# Looking among crystals of two elements for one with a given band gap

The search covers 8 crystals of two elements, looking for a band gap of 2.069 eV within 0.100 eV, and each candidate is calculated individually with PBEsol0 in VASP 6.6.1. Before these calculations, all structures had been relaxed with PBE+D3(BJ).

For all candidates the mean atomic mass is known in advance, as shown in the following table.

```
candidate	structure	mean atomic mass (u)
SiS2	P2_1/c	30.74
WSe2	P6_3/mmc	113.93
GaTe	P-6m2	98.66
WS2	P6_3/mmc	82.65
SiS2	I-42d	30.74
GaSe	P-6m2	74.35
SiS2	Pa-3	30.74
SiS2	Ibam	30.74
```

The choice of candidates is guided by earlier results for crystals of two elements, in which a higher mean atomic mass has mostly gone together with a smaller band gap.

Starting with SiS2 (P2_1/c), the calculation gives 4.584 eV.

That is too high, so the next candidate should have a mean atomic mass that is higher: WS2, with 82.65 u. It gives 2.096 eV.

This is the one we were after, which ends the search after two runs.